The task is to find the strain along [11-20] under uniaxial stress that brings the mean nearest-neighbour distance of CdCl2 (R-3m) to 2.649 Å, within 0.001 Å. Each run is a PBE+D3(BJ) calculation in VASP 6.6.1. Only the settings 0, +0.8, +1.6 and +2.4 % are open to us.

The search starts at 0 %, which gives 2.655 Å. The search starts at the edge of the range of settings. That first value is already too high. So every remaining candidate lies on one side. Next comes +1.6 %. The result is 2.642 Å. The last two runs define a straight line. That line hits the target at roughly +0.74 %. The run at +0.8 %, the nearest setting, gives 2.649 Å. The result is close enough to 2.649 Å. The search is complete after three runs.